Among 17 crystals of three elements we look for a crystal whose maximum zone-centre phonon frequency without LO shift is 326.76 cm⁻¹ to within 20.00 cm⁻¹. Each candidate is calculated separately with SOGGA, using VASP.

The volume per atom of each candidate is known from earlier calculations and is listed below.

| candidate | structure | volume per atom (Å³) |
|---|---|---|
| CdGeAs2 | I-42d | 24.748 |
| CuInS2 | I-42d | 20.520 |
| LaLuO3 | P-6m2 | 19.532 |
| BaTiO3 | R-3 | 13.927 |
| LiNbO2 | P6_3/mmc | 9.326 |
| MgCdO2 | P4/nmm | 11.383 |
| AlGaRu2 | Heusler | 13.171 |
| Pt2WMo | P4/mmm | 14.879 |
| CaCuBi | half-Heusler | 23.501 |
| MgTiO3 | R-3 | 10.157 |
| CdCoO2 | P4/nmm | 11.193 |
| AlGaCo2 | Heusler | 11.258 |
| LaScO3 | P-6m2 | 18.189 |
| SrTiO3 | R-3 | 12.975 |
| Ru2WMo | P4/mmm | 14.352 |
| CaCuBi | Pnma | 22.806 |
| RbTaO3 | cubic perovskite | 13.002 |

For crystals of three elements, earlier results suggest that a larger volume per atom usually comes with a lower maximum zone-centre phonon frequency without LO shift, so the choice follows that trend.

First, LiNbO2 is calculated, with a maximum zone-centre phonon frequency without LO shift of 708.34 cm⁻¹.

The result is above the target. The next candidate should have a larger volume per atom, and LaLuO3 (volume per atom 19.532 Å³) gives 625.97 cm⁻¹.

The last value is too high. Choosing a larger volume per atom leads to CdGeAs2, with a volume per atom of 24.748 Å³, which gives 263.48 cm⁻¹.

From a linear estimate, the target corresponds to a volume per atom of roughly 23.837 Å³. We therefore calculate CaCuBi (half-Heusler), whose volume per atom of 23.501 Å³ is nearest to this, and obtain 197.51 cm⁻¹.

The result for CaCuBi (half-Heusler) departs from the expected trend and takes the value away from the target, so the volume per atom cannot be all that matters. The search continues. Since the value falls short of the target, we turn to a crystal with a smaller volume per atom, CuInS2 (20.520 Å³). Its result is 323.55 cm⁻¹.

With a result this close to 326.76 cm⁻¹, this crystal is the one looked for, and the search is complete.